The aim of this search is to find the pressure at which the lattice parameter a of Pd (fcc) reaches 3.95 Å, within 0.01 Å. Each setting is checked by a calculation with GFN1-xTB in tblite 0.8.0. The available settings are 0, 5, 10 and 20 GPa, and runs at any other setting are not possible.

At 10 GPa, the starting point, the result is 3.91 Å. It is known that pressure usually shortens the lattice parameters. With the value so far too low, the workflow continues on the side this indicates and calculates 5 GPa, which yields 3.95 Å. This result lies within the tolerance around the target of 3.95 Å, so the search stops here after two runs.